## Screening crystals that contain aluminium for a given volume per atom

The question is which of 9 crystals that contain aluminium has a volume per atom within 0.40 Å³ of 21.37 Å³. PBEsol calculations in VASP 6.6.1 are done for one candidate at a time.

Known values of mean atomic mass for each candidate are given in the table.

```
candidate      structure  mean atomic mass (u)
BaSr2Al3Ge3H3         R3                  51.2
Al3Ga5As4P4          R3m                  53.3
AlGaCu2O4             Pc                  36.0
YMgAl              P-62m                  46.7
Al5Cu               Pmmn                  33.1
AlGa2AsP2           P3m1                  50.5
LiTaAlP3            Ama2                  51.3
Al5Ni4Cu            P4/m                  43.3
LaAl2FeO6          I-42m                  34.5
```

For crystals that contain aluminium, earlier results indicate that the volume per atom is mostly larger when the mean atomic mass is higher. This rule guided the next choice.

Starting with BaSr2Al3Ge3H3, the calculated volume per atom is 19.42 Å³.

Since the value is too low, the next candidate should have a higher mean atomic mass. Al3Ga5As4P4 (53.3 u) is chosen and gives 21.48 Å³.

This is the crystal being searched for, and the search ends after two runs.